Goal of this workflow: a density of states near the Fermi level of 0.457 states/eV per atom (within 0.004 states/eV per atom) for Ti2PTe2 (single layer), reached by adjusting the share of Ti replaced by Zr. Each run is a PBEsol calculation in SIESTA 5.4.2. The set of settings that can be run is fixed to 0, 25, 50, 75 and 100 %.

At 100 %, the first calculation comes out at 0.377 states/eV per atom. With the first run at the end of the range already too low, every remaining candidate lies on one side. The workflow picks 75 % and obtains 0.411 states/eV per atom. Going by a straight line through the two latest results, the target should be at roughly 41 %. So we take 50 %, the nearest available, and obtain 0.439 states/eV per atom. Drawing a straight line through the last two points puts the target near 34 %. We run at 25 %, the closest setting we can use, and get 0.456 states/eV per atom. That is close enough to 0.457 states/eV per atom, and the search ends after four runs.